Finding the biaxial strain in the (010) plane at which TiSi (Cmmm) reaches a target strain normal to the plane

The question is at which biaxial strain in the (010) plane the strain normal to the plane of TiSi (Cmmm) reaches -2.253 %, within 0.200 %. This can be answered with calculations using AM05 in VASP 6.6.1. Only the following settings can be run: -1.6, -0.8, +0.8 and +1.6 %.

The first calculation is at +0.8 % and yields -0.997 %.
So far the result is too high, and because a crystal that is stretched in a plane usually gets thinner across it, the search moves to +1.6 %. That run gives -2.260 %.
That is within tolerance of the target, so the search stops here.